Our goal is a crystal with a density of states near the Fermi level of 0.79 states/eV per atom, within 0.05 states/eV per atom, chosen from 11 crystals that contain platinum. The calculations use PBEsol in VASP, and we run them for one candidate at a time.

Before we begin, it helps to look at the volume per atom of each candidate. The values come from earlier calculations and are shown below.

```
candidate	volume per atom (Å³)
Mn4Co3Pt (P4/mmm)	11.959
PtSi2 (Pnnm)	15.757
NiPt3Si4 (R3)	13.911
Al4Pt2W3 (C222)	15.066
Fe2CoPt (Pmmm)	12.174
BaPtSb (P-6m2)	29.028
Zn3Pt3Si2 (Pmmm)	13.960
Al4CoNiPt2 (I4mm)	13.055
Ni2Pt (CdI2 type)	12.277
Zr2NiPtSi4 (Pm)	15.514
MnNi4Pd2Pt (P4mm)	12.352
```

Let us use what is already known about crystals that contain platinum. For these crystals, earlier results show that a larger volume per atom mostly comes with a lower density of states near the Fermi level, and this helps us decide which candidate to try. We start with Al4Pt2W3, whose density of states near the Fermi level comes out as 0.71 states/eV per atom. Since the value is too low, a crystal with a smaller volume per atom is chosen next. This is Zn3Pt3Si2, with 13.960 Å³, and it gives 0.30 states/eV per atom. Against our expectation, Zn3Pt3Si2 lands further from the target. This reminds us that the volume per atom is not the whole story. We carry on with the search. Since the value is too low, a crystal with a smaller volume per atom is chosen next. This is Mn4Co3Pt, with 11.959 Å³, and it gives 0.76 states/eV per atom. That is within the tolerance, which means we have found the crystal we wanted.